**Finding the thickness of a film with (001) faces that gives BaO2 (I4/mmm) a desired band gap**

Here the question is at which thickness of a film with (001) faces the band gap of BaO2 (I4/mmm) comes to 3.09 eV (within 0.01 eV). Calculations with LAK in VASP provide the answer. We used structures that had previously been relaxed with r2SCAN. Runs are available at 6.8, 10.1, 13.5 and 16.9 Å and at no other settings.

Our first calculation was done at 16.9 Å. It yields 2.90 eV. Because the first run was already at a limit of the range and came out too low, the remaining choices all fall on one side. 10.1 Å was next in line and produced 2.98 eV.

We are closer now but not there yet, so we went on to 6.8 Å and found 3.09 eV. This is close enough to 3.09 eV to satisfy the tolerance, and the search stops at this point.

The runs are gathered below, in the same order in which they were performed.

```
thickness (Å)  band gap (eV)
16.9                    2.90
10.1                    2.98
6.8                     3.09
```